## Selecting among crystals that contain silicon by effective hole mass

One candidate at a time, PBEsol calculations in the unnamed code give the effective hole mass of 13 crystals that contain silicon, until one reaches 2.761 mₑ within 0.080 mₑ.

Earlier calculations provide the band gap for the candidates as follows.

```
candidate     structure  band gap (eV)
Mg2Si2As3P           C2            1.1
MgSiO3             Ibam            4.3
HfSi4CN8             Pm            1.7
La2Ag2Si3O10     I4/mmm            1.0
HfTiSiGeO8           Pm            1.9
ZrSi7C8              Pm            1.5
SiGe2SnO8          P3m1            2.7
Cd2SiGeAsP3          P1            1.0
NaCdAgSiS4          I-4            1.4
Si5Ge7               C2            0.4
MgCu2SiS4         I-42m            1.6
SiGe5              Imm2            0.3
Cd2SiGeAs3P          P1            0.4
```

Earlier results for crystals that contain silicon show that those with a larger band gap mostly have a larger effective hole mass. The search uses this to choose the next candidate.

The first candidate is SiGe5, with an effective hole mass of 0.061 mₑ. The result is too low, so the next candidate has a larger band gap: SiGe2SnO8, with 2.7 eV. It gives 2.800 mₑ. This crystal is the one that was looked for, and the search ends after two runs.